This memo sets out a search for the pressure giving NiPdSi2 (P2_1) a lattice parameter c of 4.5599 Å within 0.0060 Å, using PBEsol calculations in the unnamed code. Only the settings 0, 4, 8 and 12 GPa are available for calculation.

We began at 0 GPa, which gives 4.6424 Å. Because pressure usually shortens the lattice parameters, a value that is too high points towards 4 GPa. That setting is run next and yields 4.6007 Å.

On a linear estimate the target lies at roughly 7.9 GPa, so the next run was at 8 GPa. It gives 4.5608 Å. This is within tolerance of the target, so the search ends after three runs.